Tuning the volume per atom of Ba4HfO6 (R-3c) by strain along [0001] under uniaxial stress

For Ba4HfO6 (R-3c), the strain along [0001] under uniaxial stress is sought at which the volume per atom equals 17.986 Å³ within 0.009 Å³. All runs use PBEsol in Quantum ESPRESSO. Runs exist for 0, +0.5, +1 and +1.5 % only.

The first run, at 0 %, gives 17.960 Å³. Given that stretching a crystal usually gives it more volume, and that the present result is too low, the search continues with +1 %. The value there is 18.049 Å³.

A straight line through the last two runs reaches the target at about +0.29 %. The nearest available setting is +0.5 %, which gives 18.003 Å³. Settings 0 % and +0.5 % sit next to each other, and their results enclose 17.986 Å³ without either falling within the tolerance. Closest is +0.5 %, giving 18.003 Å³. A linear estimate puts the target at about +0.30 %.